We search 13 crystals of space group C2 that contain silicon for a density of 6.311 g/cm³, within 0.200 g/cm³, and calculate the density for one candidate at a time with PBEsol in VASP. Each candidate comes with a known mean atomic mass, listed in the table below.

| candidate | mean atomic mass (u) |
|---|---|
| Cu4SiCS6 | 40.55 |
| Zr2Si3Ge | 56.56 |
| SiSe2 | 62.01 |
| NiSi | 43.39 |
| ZrSi2GeO8 | 29.00 |
| Ti2TaNbMo2Si12 | 49.92 |
| Si2CO6 | 18.24 |
| Hf3Si3As8 | 87.08 |
| Ta3Si2Ge4 | 98.84 |
| Ti2SiGe3 | 56.95 |
| Ti2AlSi2Ge | 41.92 |
| Hf3Si3N8 | 52.27 |
| Hf3Si3P8 | 61.97 |

For crystals of space group C2 that contain silicon, earlier results link a higher mean atomic mass to a higher density in most cases, and this guides the choice. Our first calculation treats Ti2AlSi2Ge and gives a density of 4.696 g/cm³. Since the last value is too low, the next candidate is Ti2SiGe3, with a higher mean atomic mass of 56.95 u. We obtain 6.277 g/cm³. This matches 6.311 g/cm³ within the tolerance, so the search ends here after two runs.